### Tuning the Debye temperature of In2SbP (Cm) by share of In replaced by Al

The task is to find the share of In replaced by Al that brings the Debye temperature of In2SbP (Cm) to 252 K within 4 K. To this end, calculations were performed with PET-MAD-S 1.6 in UPET. The available settings are limited to 0, 25, 50 and 75 %, and calculations at intermediate values are not possible.

The initial run was made at 0 % and produced 232 K.

The starting setting was the most extreme one available. Its value fell short of the target. Settings on the far side do not exist, so the search moved the other way. With 25 %, the value is 253 K. The tolerance is met, and the search is accordingly closed.